This entry searches 13 crystals of three elements for a minimum direct gap of 3.014 eV within 0.200 eV. Each candidate is calculated in turn with GLLB-SC in GPAW. All crystal structures are those relaxed with r2SCAN before the present runs.

For every candidate the mean atomic mass is available beforehand:

| candidate | structure | mean atomic mass (u) |
|---|---|---|
| Al3SbAs2 | Cm | 58.8 |
| K3AuO | Pm-3m | 66.1 |
| MgCdSe2 | P-6m2 | 73.7 |
| Ca2MgS3 | P-3m1 | 33.4 |
| K2PdCl4 | P4/mmm | 46.6 |
| GaAl3As4 | P-43m | 56.3 |
| TiSnO4 | Cmmm | 38.4 |
| CaCN2 | R-3m | 20.0 |
| TlBiTe2 | R-3m | 167.1 |
| SnSiO4 | P2_1/c | 35.1 |
| TaCuN2 | R-3m | 68.1 |
| Y3CF5 | P-62m | 41.5 |
| SrSbH | R3m | 70.1 |

Within crystals of three elements, earlier data link a higher mean atomic mass with a smaller minimum direct gap in most cases. This guides the choice, and the rule is not applied beyond crystals of three elements.

The search begins with Al3SbAs2, whose minimum direct gap comes out at 1.883 eV. This is too low, so a crystal with a lower mean atomic mass is next: SnSiO4, with 35.1 u. It gives 4.478 eV. A straight line through the last two results puts the target at a mean atomic mass of about 48.5 u. K2PdCl4 comes nearest among those left (46.6 u) and gives 3.052 eV. The value lies within the tolerance, so this crystal is the answer to the search.